Which of the crystals that contain strontium has the wanted minimum direct gap?

PBE+rVV10L calculations in VASP, done one candidate at a time, are used to find which of 12 crystals that contain strontium has a minimum direct gap within 0.08 eV of 2.23 eV.

The following table collects the mean nearest-neighbour distance of the candidates, as obtained in earlier calculations.

\begin{tabular}{lrr}
\hline
candidate & structure & mean nearest-neighbour distance (Å) \\
\hline
SrZrBr2O2 & P4mm & 2.5033 \\
SrZn2N2 & P-3m1 & 2.2458 \\
SrTiO3 & R3m & 2.0685 \\
SrTiO3 & P4mm & 2.0852 \\
SrTiO3 & cubic perovskite & 2.1283 \\
SrTiO3 & Amm2 & 2.0714 \\
SrTe & rock salt & 3.3393 \\
Sr2TiPbO6 & P4mm & 2.1138 \\
SrZn2As2 & P-3m1 & 2.6722 \\
Sr2ZrTiO6 & P4mm & 2.1205 \\
SrZn2P2 & P-3m1 & 2.5794 \\
Sr2HfTiO6 & P4mm & 2.1453 \\
\hline
\end{tabular}

Earlier results for crystals that contain strontium show that those with a larger mean nearest-neighbour distance mostly have a smaller minimum direct gap, and we use this to guide the choice.

Starting with SrZrBr2O2, we obtain 2.11 eV.

This is too low, so we move to a crystal with a smaller mean nearest-neighbour distance: SrZn2N2, with 2.2458 Å. It gives 0.45 eV.

With SrZn2N2, the result moved the wrong way. The rule of thumb is only a rough guide, and the mean nearest-neighbour distance is not all that matters. We carry on. Because the last result is too low, the next choice is SrTiO3 (R3m), a crystal with a smaller mean nearest-neighbour distance (2.0685 Å). It gives 2.43 eV.

A linear estimate from the last two results places the target near a mean nearest-neighbour distance of 2.0864 Å. The nearest remaining candidate is SrTiO3 (P4mm) (2.0852 Å), which yields 2.27 eV.

The result is within the tolerance, so this is the crystal we were looking for.